Target: density of states near the Fermi level of Ni3Ru7 (Amm2) equal to 1.103 states/eV per atom, tolerance 0.005 states/eV per atom. Variable: biaxial strain in the (100) plane. Method: r2SCAN. Program: VASP. Runs are available only at the following settings: -1.6, -0.8, 0, +0.8 and +1.6 %.

Starting at −1.6 %, the result is 1.002 states/eV per atom. Run 1 was made at an extreme setting, and its result was too low. The search therefore continues on one side only, with −0.8 %. Result: 1.026 states/eV per atom. A straight line through the last two runs reaches the target at about +1.77 %. The nearest available setting is +1.6 %, which gives 1.102 states/eV per atom. This meets the target within the tolerance, which concludes the search.